One at a time, candidates from 13 crystals that contain indium are calculated with SevenNet-0 in SevenNet 0.13.0, until one shows a Debye temperature of 584.9 K within 20.0 K.

The following values of volume per atom come from earlier calculations on the candidates.

| candidate | structure | volume per atom (Å³) |
|---|---|---|
| Y2Al2GaInN6 | P1 | 13.87 |
| AlIn5Sb6 | Cm | 35.44 |
| Sc2GaInSe6 | R3 | 24.57 |
| Sc3InN4 | R-3m | 11.77 |
| Al3InSb2P2 | R3m | 26.84 |
| YScIn | P3m1 | 26.01 |
| InNi2Sb | P-6m2 | 17.40 |
| Sc2Al3GaIn2O12 | R3 | 10.57 |
| Sc3InN4 | P4/mmm | 11.82 |
| In2AsP | R3m | 27.90 |
| GaInAsN | P3m1 | 19.96 |
| AlInO3 | R32 | 10.91 |
| Li7InO4 | C2/m | 12.94 |

Earlier results for crystals that contain indium show that those with a larger volume per atom mostly have a lower Debye temperature. This guides the choice of the next candidate.

Starting with Li7InO4, the Debye temperature comes out at 285.6 K.

That is too low, so a crystal with a smaller volume per atom comes next: Sc2Al3GaIn2O12, whose volume per atom is 10.57 Å³. It gives 588.1 K.

Since the value is within the tolerance, this crystal is the answer, and no further crystals need to be checked.